The goal is a volume per atom of 16.274 Å³ for TaW (Cmmm), with a tolerance of 0.020 Å³, and the setting we vary is the biaxial strain in the (100) plane. Each run is an EAM calculation in LAMMPS 22 Jul 2025. We can only run the calculation at a fixed set of settings, namely -3.6, -2.4, -1.2 and 0 %.

Our first setting is 0 %, and it gives 16.765 Å³. The current value is too high. It is known that stretching a crystal usually gives it more volume. Following that, the next setting is -1.2 %, with a result of 16.582 Å³. A straight line through the last two results hits the target at roughly -3.2 %. The nearest setting to that is -3.6 %, which gives 16.271 Å³. Since this is within the tolerance of the target value, there is no need for another run.

The runs from the steps above are collected in the table below, in order.

| strain (%) | volume per atom (Å³) |
|---|---|
| 0 | 16.765 |
| -1.2 | 16.582 |
| -3.6 | 16.271 |